# Tuning the biaxial strain in the (0001) plane to reach a chosen strain normal to the plane for HfMoN2 (P-6m2)

The exercise asked at which biaxial strain in the (0001) plane the strain normal to the plane of HfMoN2 (P-6m2) reached -0.9 %, within 0.1 %. Calculations with PET-MAD-S 1.6 in UPET were used to answer it. The available settings were -2, -1, +1 and +2 %, and no calculations were made between or beyond them.

We began at -2 % and obtained 0.8 %. At this stage the value was too high. It is known that a crystal that is stretched in a plane usually gets thinner across it. The search therefore continued with +1 %, and the result was -0.4 %.

According to a straight line through the two latest points, the target lay near +2.2 %. A run at +2 %, as close to this as possible, gave -0.9 %. The value was within the tolerance of the target, which ended the search.

Each of the runs above appears in the table below, listed in the order of calculation.

```
strain (%)  normal strain (%)
-2                        0.8
1                        -0.4
2                        -0.9
```